# A search among crystals that contain iodine for a given band gap

A band gap of 6.0 eV, within 0.2 eV, is to be found among 12 crystals that contain iodine. Calculations with PBE0 in PySCF are carried out for one candidate at a time. The geometries had been obtained in advance by relaxation with PBEsol.

Values of the mean atomic mass, known beforehand for every candidate, are collected in the following table.

| candidate | structure | mean atomic mass (u) |
|---|---|---|
| CuI | zinc blende | 95.2 |
| Ca2AsI | P3m1 | 70.5 |
| TlI | rock salt | 165.6 |
| KI | rock salt | 83.0 |
| CsSnI2Cl | Pmmm | 108.2 |
| InI | Cmcm | 120.9 |
| Ca2BiI | P3m1 | 104.0 |
| CsSnI3 | cubic perovskite | 126.5 |
| SrCaAsI | Pmm2 | 82.4 |
| K4ICl3 | Pm-3m | 48.7 |
| NaI | rock salt | 74.9 |
| Cu2ICl | P3m1 | 72.4 |

For crystals that contain iodine, a higher mean atomic mass has mostly been found to go with a smaller band gap in earlier results, and the choice of the next candidate is guided accordingly.

For the first candidate, Cu2ICl, the calculation gives 2.3 eV.

The value is too low. The next candidate is therefore K4ICl3, whose mean atomic mass is lower, at 48.7 u, and for which 6.5 eV is obtained.

This result is too high, so a crystal with a higher mean atomic mass is taken next: Ca2AsI, with a mean atomic mass of 70.5 u. It gives 3.5 eV.

The search closes without a crystal being identified. From the values computed so far and from the guiding rule, a mean atomic mass between 48.7 u and 70.5 u is indicated for the sought crystal. No candidate that remains untried lies within this range. The nearest value, 6.5 eV, was found for K4ICl3.